# The transverse speed of sound of crystals of space group Fm-3m and the search for a match

Which of 13 crystals of space group Fm-3m comes to a transverse speed of sound of 1.748 km/s, within 0.100 km/s, is found by calculating the candidates one after another with PBEsol in VASP. The starting point is the volume per atom of each candidate, which earlier calculations have already supplied:

```
candidate  volume per atom (Å³)
Ba2TaSnO6                 14.92
BaSrZr2O6                 14.43
Ba2CaWO6                  14.75
Ba2TiTaO6                 13.18
MgMn6InC2                 11.40
BiSb3                     27.11
KLiTa2O6                  12.44
Rb2TiCl6                  26.83
Ba2NbSnO6                 14.74
Sr2GaSbO6                 12.25
Ca2ZnWO6                  12.02
Sr2ZrSnO6                 13.75
Ca2AlSbO6                 11.23
```

For crystals of space group Fm-3m, earlier results suggest a useful rule: where the volume per atom is larger, the transverse speed of sound is mostly lower. This helps decide which candidate to try. Starting with Sr2ZrSnO6, we find a transverse speed of sound of 3.975 km/s. This is too high, so the next candidate should have a larger volume per atom: BiSb3, with 27.11 Å³. It gives 1.727 km/s. This is close enough to the target of 1.748 km/s, so this crystal is the one the search was looking for, found after two runs.